For AlGaO3 (C2/m), the biaxial strain in the (010) plane is sought at which the mean nearest-neighbour distance equals 1.835 Å within a tolerance of 0.001 Å. The mean nearest-neighbour distance is calculated with PBE using the unnamed plane-wave code. Calculations are available only at 0, +1.2, +2.4 and +3.6 %.

Starting at 0 %, the calculation gives 1.820 Å. Because stretching a crystal usually moves its atoms apart, a value that is too low points to +1.2 % as the next setting. This run gives 1.828 Å.

On a linear estimate from the last two points, the target would be met at about +2.2 %. A run at +2.4 %, the nearest setting available, gives 1.835 Å. With this result inside the tolerance, the search is complete after three runs.